## A screen of crystals that contain silicon for a chosen formation energy

To find a crystal among 10 crystals that contain silicon with a formation energy of -0.52 eV/atom to within 0.08 eV/atom, sequential PBEsol calculations were carried out in Quantum ESPRESSO 7.5. The mean nearest-neighbour distance of each candidate, known from earlier calculations, is listed below.

```
candidate            mean nearest-neighbour distance (Å)
Co2Ni6Si3Ge (P3m1)                                  2.31
HfSi5C6 (P3m1)                                      1.91
Si3N2O3 (Cmc2_1)                                    1.74
BaNbIr6Si4 (P6/mmm)                                 2.53
VMnSi4 (C2/m)                                       2.47
CoNi2PtSi4 (Pm)                                     2.29
SiGe2 (fluorite)                                    2.65
SiGeO4 (P6_3mc)                                     1.63
Si4Ge5Sn (I-4m2)                                    2.43
ZrTi7Si8 (Amm2)                                     2.59
```

For crystals that contain silicon, earlier results indicated that the formation energy was mostly higher when the mean nearest-neighbour distance was larger. The choice of candidates followed this trend.

First, 0.05 eV/atom was obtained for Si4Ge5Sn. As the result was too high, CoNi2PtSi4 followed, with a smaller mean nearest-neighbour distance of 2.29 Å. It gave -0.64 eV/atom. A linear estimate based on the last two results gave a mean nearest-neighbour distance of about 2.31 Å. The candidate Co2Ni6Si3Ge, with 2.31 Å, was closest and resulted in -0.46 eV/atom. This crystal was accordingly the one sought, and no further candidates were examined after three runs.